NbW3S8 (P-6m2): the biaxial strain in the (0001) plane needed for a wanted mean nearest-neighbour distance

I search for the biaxial strain in the (0001) plane that brings the mean nearest-neighbour distance of NbW3S8 (P-6m2) to 2.4009 Å ± 0.0009 Å, calculating with LDA in SIESTA 5.4.2. I can run calculations only at the following settings: -3, -2, -1 and 0 %.

The first run, at 0 %, gives 2.4068 Å. Result so far: too high. It is known that stretching a crystal usually moves its atoms apart, which points to -2 %. That run gives 2.3950 Å.

From a straight line through the last two points, the target lies at roughly -1.0 %. I use -1 % and get 2.4008 Å. The value is close enough to 2.4009 Å, so I end the search after three runs.